**Searching crystals of three elements for a given volume per atom**

Calculations with PBEsol in Quantum ESPRESSO 7.5 are run on 12 crystals of three elements in turn. The aim is a volume per atom of 26.362 Å³. The tolerance is 0.700 Å³. The mean atomic mass of every candidate is already known and is listed below.

```
candidate          mean atomic mass (u)
KAuCl4 (P2_1/c)                   62.98
ScMnO3 (P6_3/mmc)                 29.58
HfTiS4 (P2_1/m)                   59.10
CaMg9Co2 (P6/mmm)                 31.39
AgNO3 (R-3c)                      33.97
SiP2C (P1)                        25.51
KInO2 (R-3m)                      46.48
AlAgSe2 (R3m)                     73.20
GaCuSe2 (R-3m)                    72.80
Sc3PbC (Pm-3m)                    70.82
RbPbBr3 (Pnma)                   106.48
CaTiO3 (Amm2)                     27.19
```

Earlier results for crystals of three elements show that those with a higher mean atomic mass mostly have a larger volume per atom. This guides the choice of candidates. The first calculation is for KInO2. The volume per atom is 16.749 Å³. Since the value is too low, the next crystal needs a higher mean atomic mass. AlAgSe2 has a mean atomic mass of 73.20 u. Its calculated value is 24.691 Å³. This result is too low. The next candidate therefore has a higher mean atomic mass. It is RbPbBr3, with a mean atomic mass of 106.48 u. Its result is 34.603 Å³. The search ends without a match. The results so far and the search rule place the wanted mean atomic mass between 73.20 u and 106.48 u. None of the untried candidates has a value in that range. The closest result was for AlAgSe2, with 24.691 Å³.